We have 13 crystals of space group Pnma that contain tin. We want one with a volume per atom of 15.86 Å³, give or take 1.00 Å³. Each candidate is calculated in turn, using PBEsol in VASP. To guide the choice, we use the mean atomic mass. It is known for all candidates, as listed below.

| candidate | mean atomic mass (u) |
|---|---|
| CdSnO3 | 55.82 |
| Sr2Sn | 97.98 |
| SrSnO3 | 50.87 |
| AuSn | 157.84 |
| SnS | 75.38 |
| CsSnI3 | 126.46 |
| NiSn | 88.70 |
| ZnSnO3 | 46.42 |
| SnSe | 98.84 |
| K2SnO3 | 40.82 |
| HfSnO3 | 69.04 |
| CeNiSn | 105.84 |
| SnPbO3 | 74.78 |

In earlier results for crystals of space group Pnma that contain tin, mean atomic mass and volume per atom mostly rise together. So we pick candidates by their mean atomic mass.

Our first calculation is for SnSe. It gives 25.69 Å³. Since the value exceeds the target, the next candidate should have a lower mean atomic mass. This is HfSnO3, at 69.04 u, which yields 13.77 Å³. Fit a straight line to the last two points. The target falls at a mean atomic mass of roughly 74.27 u. We pick SnPbO3 (74.78 u), the nearest one left. We get 13.51 Å³. Against expectation, SnPbO3 moved us away from the target. The mean atomic mass does not settle everything. We continue the search. With the result below the target, the search moved to NiSn, whose mean atomic mass is higher at 88.70 u, and obtained 16.19 Å³. This crystal meets the target, 15.86 Å³, and we stop after four runs.